Finding the right biaxial strain in the (0001) plane for the volume per atom of Zn2SeS (P3m1)

Our aim was to tune the biaxial strain in the (0001) plane until the volume per atom of Zn2SeS (P3m1) came within 0.070 Å³ of 22.791 Å³. All runs were done in UPET with PET-OMat-S. The calculations could be done at 0, +1.5, +3 and +4.5 % only.

We started at 0 % and got 21.891 Å³. Our current value is too low. From physics we expect that stretching a crystal usually gives it more volume. Following that, we chose +1.5 %, and it gave 22.361 Å³.

The linear estimate from the last two runs is about +2.9 %. We used +3 %, the nearest available setting, which gives 22.838 Å³. We stopped here, since this result is within the tolerance. In total the search took three runs.

Below is a table of all the runs mentioned above, kept in the order in which they were run.

| strain (%) | volume per atom (Å³) |
|---|---|
| 0 | 21.891 |
| 1.5 | 22.361 |
| 3 | 22.838 |